Biaxial strain in the (001) plane required for a given minimum direct gap of Ge2SiN4 (P2_1/m)

At which biaxial strain in the (001) plane does Ge2SiN4 (P2_1/m) attain a minimum direct gap of 3.509 eV, within 0.010 eV? The question was addressed by a series of r2SCAN+D3(BJ) calculations in VASP. The crystal structures used here had previously been relaxed with PBEsol. The runs are restricted to the settings -1.5, -0.75, 0, +0.75 and +1.5 %.

The first run, at 0 %, gave 3.454 eV. As the result lies below the target and the trend is not yet known, a second point was calculated at −1.5 %, with the result 3.549 eV. Joining the last two results by a straight line puts the target at roughly −0.87 %. At −0.75 %, the nearest available setting, the result was 3.510 eV. This lies within the tolerance, and the search was completed.